Searching crystals that contain magnesium for a target elastic constant C12

We are looking among 10 crystals that contain magnesium for one with an elastic constant C12 of 26.63 GPa, give or take 5.00 GPa. Candidates are calculated one by one with PBEsol in VASP.

We already have the formation energy of every candidate from earlier calculations. The table sums it up.

```
candidate           formation energy (eV/atom)
MgGa2O4 (spinel)                       -2.2482
K2MgH4 (I4/mmm)                        -0.2891
MgSnPbS3 (P3m1)                        -0.7753
MgRh2O4 (spinel)                       -1.3593
Mg2Cd2HgTe5 (R3m)                      -0.5046
MgZnPI (P3m1)                          -0.4462
Mg3Sn (Cu3Au type)                     -0.1654
Mg2TeS (R3m)                           -1.0555
Mg3PbSe4 (P-43m)                       -0.9384
Mg2GaAgSe4 (I-42m)                     -0.8089
```

Within crystals that contain magnesium, the elastic constant C12 is mostly lower when the formation energy is higher, based on earlier results. We lean on that here.

For the first candidate, Mg2TeS, the elastic constant C12 is 33.03 GPa. Above target, so on to Mg3PbSe4, where the formation energy is higher (-0.9384 eV/atom). It gives 39.22 GPa. That went the wrong way. Mg3PbSe4 does not follow the rule of thumb, which tells us formation energy is not all that counts. On with the search. Since the value is too high, we try MgSnPbS3, which has a higher formation energy of -0.7753 eV/atom. Result: 41.32 GPa. The result for MgSnPbS3 moved away from the target, against the rule of thumb, so formation energy is clearly not the whole story. We carry on. Since the value is too high, we try Mg2Cd2HgTe5, which has a higher formation energy of -0.5046 eV/atom. Result: 31.24 GPa. That matches the target of 26.63 GPa, and the search ends with this crystal.